Locating the strain along [001] under uniaxial stress at which Sr2HfTiO6 (P4/m) reaches a target volume per atom

Calculations with PBEsol in VASP 6.6.1 determine at which strain along [001] under uniaxial stress the volume per atom of Sr2HfTiO6 (P4/m) comes to 12.66 Å³ within 0.01 Å³. The available settings are limited to -1.5, -1, -0.5 and 0 %.

The first run, at 0 %, gives 12.68 Å³.

We know that stretching a crystal usually gives it more volume. As the present value is too high, the search continues with -0.5 % and obtains 12.65 Å³.

The search therefore ends after two runs, since the result falls within the tolerance.